At which biaxial strain in the (10-10) plane does the isotopically pure lattice thermal conductivity at 300 K of BN (wurtzite) equal 1025.72 W/(m K), within 20.00 W/(m K)? Calculations with PBEsol in Quantum ESPRESSO settle it. Settings are fixed in advance. They are -2, -1, 0, +1 and +2 %, and runs are possible at these only.

First run: at +1 %, the value is 1160.89 W/(m K). The result lies above the target. A second setting is needed to see the trend. At -1 %, the value is 1392.69 W/(m K). A straight line through the last two runs reaches the target at about +2.2 %. The nearest available setting is +2 %. It gives 1029.54 W/(m K). The target is met. The search ends here, after three runs.